Target: a band gap of 6.612 eV (tolerance 0.100 eV) for GaIn3O6 (R3), to be reached by adjusting the share of In replaced by Lu. Method PBE0, code VASP 6.6.1. Geometries were taken from a prior relaxation with PBEsol. Only the settings 0, 33.3, 66.7 and 100 % are available for runs.

A first calculation at 33.3 % yields 4.520 eV.

Too low. To find the direction, a second run follows at 100 %, giving 6.667 eV.

That meets the target of 6.612 eV. Search complete.